**The maximum zone-centre phonon frequency without LO shift of crystals that contain chlorine: finding a match to a target**

One at a time, 13 crystals that contain chlorine are calculated with PBEsol in GPAW until one has a maximum zone-centre phonon frequency without LO shift of 354.9 cm⁻¹, within 7.0 cm⁻¹. Known values of mean nearest-neighbour distance from earlier calculations:

<table>
<tr><th>candidate</th><th>mean nearest-neighbour distance (Å)</th></tr>
<tr><td>AgCl (rock salt)</td><td>2.7225</td></tr>
<tr><td>CsTiTlCl6 (P3m1)</td><td>2.5517</td></tr>
<tr><td>K2Ca2BrCl5 (Cmmm)</td><td>2.7993</td></tr>
<tr><td>CaClF (P4/nmm)</td><td>2.5352</td></tr>
<tr><td>Li2BrCl (P3m1)</td><td>2.4053</td></tr>
<tr><td>CuAgCl2 (P3m1)</td><td>2.3318</td></tr>
<tr><td>Ba2TlPCl2 (P-6m2)</td><td>3.1741</td></tr>
<tr><td>NaSr2SiCl (P4mm)</td><td>2.9567</td></tr>
<tr><td>CsSr2AsCl2 (P-6m2)</td><td>3.1692</td></tr>
<tr><td>LiTl2BiCl6 (P4/mmm)</td><td>2.7204</td></tr>
<tr><td>CsHgCl3 (cubic perovskite)</td><td>2.8569</td></tr>
<tr><td>Mg2SbCl (R3m)</td><td>2.6296</td></tr>
<tr><td>Li3ICl2 (I4/mmm)</td><td>2.5079</td></tr>
</table>

For crystals that contain chlorine, earlier results link a larger mean nearest-neighbour distance to lower values of maximum zone-centre phonon frequency without LO shift in most cases, which guides the choice of candidate.

For Li2BrCl, the first candidate, the maximum zone-centre phonon frequency without LO shift is 372.6 cm⁻¹.

The value is too high, so CaClF is tried next for its larger mean nearest-neighbour distance of 2.5352 Å. It gives 338.9 cm⁻¹.

Linear estimate from the last two results: a mean nearest-neighbour distance of about 2.4735 Å. Next is Li3ICl2, nearest at 2.5079 Å, giving 354.8 cm⁻¹.

Being close enough to 354.9 cm⁻¹, this crystal ends the search.